Calculations with PBE+D3(BJ) in VASP are used to find the strain along [111] under uniaxial stress that brings the mean nearest-neighbour distance of BP (zinc blende) to 1.937 Å, within 0.001 Å. Calculations can be done at -1.5, -1, -0.5 and 0 % and at no other setting.

At 0 %, the first run gives 1.951 Å.

It is known that stretching a crystal usually moves its atoms apart. With the current value too high, the search continues at -0.5 %, which yields 1.944 Å.

A straight line through the last two runs reaches the target at about -1.00 %. The nearest setting available is -1 %, which gives 1.937 Å.

This is within the tolerance, and the search ends.